The question is what share of P replaced by N brings the density of GaP (wurtzite) to 5.38 g/cm³, give or take 0.06 g/cm³. It is settled by PBE calculations in VASP 6.6.1. The available settings are 0, 16.7, 66.7, 83.3 and 100 %, and no others.

A first run is made at 16.7 %. It gives 4.27 g/cm³.

Too low. The direction is not yet known, so a second run is made at 83.3 %. It gives 5.51 g/cm³.

With the target between the results at 16.7 % and 83.3 %, the run at 66.7 % comes next and gives 5.19 g/cm³.

No available setting reaches 5.38 g/cm³ within the tolerance. The target sits between the neighbouring settings 66.7 % and 83.3 %, and a straight line between their results meets it at about 77 %. The nearer of the two is 83.3 %, which gives 5.51 g/cm³.